### The mean nearest-neighbour distance of crystals of space group P-6m2 and the search for a target value

Here, 12 crystals of space group P-6m2 are candidates. One of them should have a mean nearest-neighbour distance of 2.60 Å, within 0.04 Å. The candidates are calculated one by one with PET-OMAD-S, using UPET 0.3.1. The mean atomic mass is already known for each candidate. It is listed below.

| candidate | mean atomic mass (u) |
|---|---|
| ZrTiC2 | 40.78 |
| Mo2AsN | 70.21 |
| TaInS2 | 89.97 |
| Ba6AgBiN2 | 116.88 |
| Hf2Be2AlSb | 87.29 |
| Sc7Ti | 45.32 |
| Cd4CuAs3 | 92.24 |
| NbWC2 | 75.19 |
| ZrHf | 134.86 |
| GaRu3Ge2 | 86.37 |
| MgBC | 15.71 |
| Zr2HfNbN4 | 63.73 |

Earlier results are available for crystals of space group P-6m2. They show that those with a higher mean atomic mass mostly have a larger mean nearest-neighbour distance, and the candidates are chosen accordingly. For Cd4CuAs3, taken first, a mean nearest-neighbour distance of 2.72 Å is found. The value is too high. The next candidate, NbWC2, has a lower mean atomic mass (75.19 u). For it, 2.20 Å is obtained. From a straight line through the last two results, about 88.31 u is expected for the mean atomic mass. Hf2Be2AlSb is nearest among those left, with 87.29 u. It gives 2.48 Å. A linear estimate points to a mean atomic mass of about 92.48 u. Among the remaining crystals, TaInS2 is closest (89.97 u). For it, 2.53 Å is found. Among the untried candidates, none has a mean atomic mass between 89.97 u and 92.24 u. This interval is where the wanted crystal is expected, given the results so far and the search rule. The search is therefore ended without a hit. The closest value was 2.53 Å, for TaInS2.